# Screening of crystals that contain barium for a given volume per atom

We sought the crystal among 11 crystals that contain barium whose volume per atom is 16.7 Å³, within 0.1 Å³. The volume per atom was calculated for one candidate at a time with MACE-MPA-0 in MACE 0.3.16.

The mean atomic mass of each candidate is already known and is listed below.

\begin{tabular}{lr}
\hline
candidate & mean atomic mass (u) \\
\hline
Ba3AlO5 (I4/mcm) & 57.66 \\
Ba2HfNbO6 (R-3m) & 64.21 \\
Ba2TiPbO6 (Fm-3m) & 62.57 \\
BaSrHfTiO6 (I-4) & 54.73 \\
BaCaHf2O6 (Fm-3m) & 63.04 \\
BaCaHf2O6 (Pmm2) & 63.04 \\
Ba3Ti2SnO9 (Pmm2) & 51.36 \\
Ba4ZrHfTi2O12 (I4/mmm) & 55.34 \\
BaCaTi2O6 (I-42m) & 36.91 \\
Ba2VMoO6 (P4/mmm) & 51.75 \\
BaSrBi2O6 (Cm) & 73.89 \\
\hline
\end{tabular}

Among crystals that contain barium, a higher mean atomic mass mostly goes with a larger volume per atom, according to earlier results. We use this to guide the search.

For the first candidate, Ba2TiPbO6, the volume per atom came out as 14.6 Å³. Since the value was below the target, we chose a crystal with a higher mean atomic mass. The choice was BaSrBi2O6, at 73.89 u, which gave 16.7 Å³. The search ended with BaSrBi2O6, which gave 16.7 Å³ and met the target of 16.7 Å³.